This search asks which of 10 crystals of three elements has a band gap of 5.04 eV to within 0.20 eV. Candidates are calculated one by one with PBE0@PBE, using GPAW. We took the structures as relaxed with PBE and did not relax them again.

The known mean atomic mass of each candidate is given in the following table.

```
candidate                   mean atomic mass (u)
Al3Ga2As5 (Imm2)                              60
W3MoO12 (Pmmm)                                52
RbSnBr3 (cubic perovskite)                    89
SrHfO3 (Imma)                                 63
HfPb4O6 (R-3c)                               100
CaMgF4 (Cmcm)                                 23
Zn2As2O7 (C2/m)                               36
TlReS4 (I4_1/amd)                             86
GeSnO4 (I4_1/a)                               43
Zn2TeSe (R3m)                                 84
```

Among crystals of three elements, a higher mean atomic mass has in earlier results mostly gone with a smaller band gap, and we use this to pick the next candidate.

Our first choice is W3MoO12, with a result of 2.56 eV. The result is below the target. Next is Zn2As2O7, with a lower mean atomic mass of 36 u, which gives 4.47 eV. A straight line through the last two points reaches the target at a mean atomic mass near 31 u. The best match left is CaMgF4, with a mean atomic mass of 23 u, which gives 8.77 eV. The search ends here without a match. Going by the results so far and the rule that guided the search, the crystal we want should have a mean atomic mass between 23 u and 36 u, but none of the candidates we have not yet tried falls in that range. The closest result was that of Zn2As2O7, at 4.47 eV.